### Picking one of the crystals of space group I-4m2 that contain phosphorus by its shear modulus

The task is to find a crystal with a shear modulus of 10.63 GPa among 12 crystals of space group I-4m2 that contain phosphorus. A result within 0.70 GPa counts. We run PET-OMat-S in UPET, one candidate at a time. From earlier calculations, we have the following values of formation energy.

| candidate | formation energy (eV/atom) |
|---|---|
| In3As2P | -0.2278 |
| Al3As2P | -0.5238 |
| CaZnNiP2 | -0.6076 |
| AlGa2As2P | -0.4031 |
| Ga2InAsP2 | -0.3128 |
| AlSb2P3 | 0.1182 |
| In5As2P3 | -0.2268 |
| CaFeCoP2 | -0.8675 |
| In3SbP2 | -0.1526 |
| In2TlP3 | -0.0833 |
| Ga3As2P | -0.3535 |
| SrGaCuP2 | -0.5564 |

Among crystals of space group I-4m2 that contain phosphorus, a higher formation energy mostly goes with a lower shear modulus. This guides our choice.

First up: CaZnNiP2. We get a shear modulus of 28.20 GPa. Too high, so the next pick has a higher formation energy. That is In5As2P3, at -0.2268 eV/atom, and it comes out at 28.98 GPa. Against expectation, In5As2P3 moved us away from the target. The formation energy does not settle everything. We continue the search. Since the value exceeds the target, the next candidate should have a higher formation energy. This is AlSb2P3, at 0.1182 eV/atom, which yields 10.76 GPa. This crystal is the one we were looking for.